We want the pressure at which the Fermi velocity of IrSn2 (fluorite) comes to 7.26 ×10⁵ m/s, give or take 0.02 ×10⁵ m/s. Calculations with PBE in SIESTA 5.4.2 should tell us. The settings available for runs are 0, 1, 2 and 4 GPa, and only those.

The first run, at 0 GPa, gives 7.21 ×10⁵ m/s. The starting run used an end-of-range setting, and the result undershot. Only one side is left to try, so 2 GPa comes next, with a result of 7.38 ×10⁵ m/s. The straight line through the two most recent runs hits the target around 0.6 GPa. At 1 GPa, the nearest available setting, we get 7.29 ×10⁵ m/s. No setting hits the target. The target of 7.26 ×10⁵ m/s falls between the results for 0 GPa and 1 GPa, but neither lands within the tolerance. The closest is 1 GPa, at 7.29 ×10⁵ m/s. A straight line between the two puts the target at roughly 0.6 GPa.